**A target net spin moment per atom among crystals that contain niobium**

Our target is a net spin moment per atom of 0.304 μB, within 0.010 μB, among 12 crystals that contain niobium. The net spin moment per atom is calculated one crystal at a time with SCAN in VASP. The crystal structures had been relaxed beforehand, using PBE.

From earlier calculations we already know the density of states near the Fermi level of each candidate:

| candidate | DOS within 0.2 eV of the Fermi level (states/eV per atom) |
|---|---|
| Ba2NbRuO6 (Fm-3m) | 0.323 |
| TiNbO4 (R-3m) | 0.643 |
| TiNbO4 (P-4m2) | 0.542 |
| Sr2NbRuO6 (I4/m) | 0.312 |
| ZrNbMn (Imma) | 0.810 |
| NbNi3 (Cu3Au type) | 1.391 |
| NbRuPb2O6 (P4/mmm) | 0.477 |
| Ca2NbRuO6 (I4/m) | 0.247 |
| Ba2NbRuO6 (P4/mmm) | 0.469 |
| Nb2VCN2 (P-3m1) | 0.637 |
| NbRuO4 (Cmmm) | 0.344 |
| NbVC2 (P-6m2) | 0.511 |

The choice is guided by earlier results for crystals that contain niobium, in which those with a higher density of states near the Fermi level mostly have a larger net spin moment per atom. We begin with TiNbO4 (P-4m2), which gives 0.167 μB. That is too low, so next we take a crystal with a higher density of states near the Fermi level: ZrNbMn, whose density of states near the Fermi level is 0.810 states/eV per atom. It gives 0.304 μB. That is within the tolerance, so the search is over.